For ReMoSe4 (P-6m2), the aim is to locate the pressure at which the density of states near the Fermi level equals 0.499 states/eV per atom within 0.004 states/eV per atom. The runs below were done with r2SCAN in VASP. The geometries are taken from an earlier relaxation carried out with PBE+D3(BJ). Calculations for this entry are available only at 0, 1.5, 3 and 4.5 GPa.

The first run, at 0 GPa, gives 0.538 states/eV per atom. Too high at the extreme setting, so the next run moves inward. At 1.5 GPa the result is 0.500 states/eV per atom. This result lies within the tolerance, and the search ends.